For ZrTiO4 (P-4m2), we look for the pressure that gives a change in volume per atom of −2.12 % within 0.10 %, using PBEsol calculations in VASP. Runs are possible only at 2, 4, 6 and 8 GPa, and the search therefore stays within this set.

The first run, at 2 GPa, gives −1.10 %.

The first run uses the outermost setting and returns a value that is too high, so every remaining candidate lies on one side of it. The next run uses 4 GPa and gives −2.10 %.

The result meets the target of −2.12 % within the tolerance, so the search stops here.